The question: at which strain along [110] under uniaxial stress does the uniaxial stress of Si4Ge5Sn (I-4m2) reach 0.9 GPa, within 0.1 GPa? We answer it with LDA calculations in CP2K 2026.2. The available settings are -1, -0.5, +0.5 and +1 %. No other values can be run.

The first run is at +0.5 %. It gives 0.5 GPa.

The value so far is too low. Since more stretching needs more tensile stress, the next setting is +1 %. It gives 1.1 GPa.

No setting meets the target. +0.5 % and +1 % are neighbours, and 0.9 GPa lies between their results. Neither result is within the tolerance. The closest is +1 %, with 1.1 GPa. A straight line between the two results reaches 0.9 GPa at about +0.83 %.